Using VASP 6.6.1 and G0W0@PBEsol, we sought the biaxial strain in the (11-20) plane at which the minimum direct gap of SiC (P6_3mc) comes to 4.109 eV, with a tolerance of 0.020 eV. Prior to these runs, each structure was relaxed with PBEsol. No setting other than -1, 0, +1 and +2 % can be run.

Starting at 0 %, we obtain 4.282 eV. Since the value is too high and one run leaves the direction open, we test +1 % and get 4.177 eV. From a straight line through the last two runs, the estimate is +1.6 %. The run at +2 %, nearest to it, gives 4.062 eV. The target of 4.109 eV falls between the results for +1 % and +2 %, two adjacent settings, and neither result is within tolerance. So no setting fits. The closest is +2 % (4.062 eV), and a straight line between the two meets the target at roughly +1.6 %.

All runs, in the order made:

| strain (%) | minimum direct gap (eV) |
|---|---|
| 0 | 4.282 |
| 1 | 4.177 |
| 2 | 4.062 |